**Density across crystals of space group I-4m2: looking for a match to the target**

Using vdW-DF-C09 in SIESTA, the density was calculated for one candidate at a time, to find which of 12 crystals of space group I-4m2 reaches 8.611 g/cm³, within 0.100 g/cm³. We already know the mean atomic mass for all candidates, as shown below.

```
candidate  mean atomic mass (u)
BaMnIrAs2                106.87
VInSi2O8                  29.16
GaIn2AsP2                 72.71
TiSi4C5                   22.03
NbMnO4                    35.31
Mg4CdS5                   36.99
NbCrO4                    34.82
AlIn2AsP2                 65.58
Zn2CdTe3                 104.33
GeBiSbTe4                130.54
Lu2VAsS8                  61.02
Al2CuPSe2                 51.07
```

Within crystals of space group I-4m2, the mean atomic mass and the density have mostly risen together in earlier results: a higher mean atomic mass, a higher density. That helps decide where to look. The search begins with NbMnO4, which gives 4.919 g/cm³. The value falls short, which points to a crystal with a higher mean atomic mass. Next is BaMnIrAs2 (106.87 u), giving 8.627 g/cm³. This crystal is the one we were looking for, so the search stops here.